Debye temperature as a selection criterion for crystals that contain indium

Problem: from 12 crystals that contain indium, find a crystal with a Debye temperature of 154 K (tolerance 10 K). The Debye temperature is computed with MACE-MPA-0 in MACE for one candidate at a time.

The table below gives the mean nearest-neighbour distance of every candidate, taken from earlier calculations.

```
candidate,structure,mean nearest-neighbour distance (Å)
InCuSn2O6,R3,2.0582
In3NiAg,P3m1,2.7458
Al3InSb4,Pmm2,2.7025
Sc3InO6,R-3,2.0870
Sc2AlInO6,P-6m2,2.0163
LuAl2InO6,R3,1.9529
Mg2Ga3InO8,R-3m,2.0228
Ga2In3N5,R-3m,2.2502
In2GeSnO7,Cm,1.9072
AlInP6O18,P1,1.5592
ZrIn3N4,Pm-3m,2.3598
In2CdTe4,I-4,2.8481
```

For crystals that contain indium, earlier results suggest that a larger mean nearest-neighbour distance usually comes with a lower Debye temperature, so the choice follows that trend.

We start with Sc2AlInO6, which gives 546 K. This is too high, so a crystal with a larger mean nearest-neighbour distance is taken next: In2CdTe4, with 2.8481 Å. It gives 152 K. This matches the target of 154 K within the tolerance. The crystal sought has been found.